This search aims to identify, among 13 crystals that contain gallium, one whose Debye temperature equals 368 K within 10 K. The Debye temperature of each candidate is computed individually with PET-MAD-S 1.6 in UPET. For all candidates, the mean atomic mass is available beforehand, as listed below.

```
candidate           mean atomic mass (u)
AlGaSbAs (Cm)                      73.35
GaInBiP (P3m1)                    106.12
GaInSe3 (P6_3/mmc)                 84.29
LiMg2GaS4 (I-42m)                  31.69
Ga5As4P (R3m)                      67.93
AlGaIn2Sb4 (Pmm2)                 101.67
AlGa2As2P (P1)                     57.87
GaAlP2 (P-4m2)                     39.66
Sc4GaN5 (R-3m)                     31.96
Ga2In4As3N3 (Cm)                   72.13
Al2GaIn2P5 (Cm)                    50.82
AlGaIn4Sb6 (Cm)                   107.21
Ga6SbPS4 (C2/m)                    58.28
```

Earlier results for crystals that contain gallium show that those with a higher mean atomic mass mostly have a lower Debye temperature. This guides the choice of candidates.

For GaInSe3, the first candidate, the result is 205 K.

As the value is too low, a candidate with a lower mean atomic mass is selected, namely AlGa2As2P, with 57.87 u. Its result is 368 K.

This satisfies the tolerance, so the crystal is the one sought. The search required two runs in total.